**The c-axis Drude plasma energy of NbSiAs (P4/nmm) as a function of pressure**

The aim is to find, by calculation with r2SCAN in the unnamed plane-wave code, the pressure for which the c-axis Drude plasma energy of NbSiAs (P4/nmm) equals 2.01 eV within 0.01 eV. Calculations are available at 0, 2, 4 and 6 GPa and at no other settings.

The first run, at 2 GPa, gives 2.03 eV. Because one result cannot indicate the direction, and this one lies above the target, a second point at 0 GPa is calculated. It comes out at 2.01 eV. With this result inside the tolerance, the search stops here, having taken two runs.